We want to find the share of Ga replaced by Al at which the formation energy of Ga5P4N (Imm2) reaches -0.56 eV/atom, within 0.01 eV/atom. To answer this, we run PBEsol calculations in Quantum ESPRESSO. The settings open to us are limited to 0, 20, 60, 80 and 100 %, so only these can be considered.

A first run at 60 % gives a value of -0.50 eV/atom. Since the result is too high and one run does not show which way to move, a second run follows at 0 %. It yields -0.35 eV/atom. If we draw a straight line through the last two results, it meets the target near 84 %. We therefore run at 80 %, the closest available setting, and obtain -0.55 eV/atom. This value is close enough to the target, so the search is finished.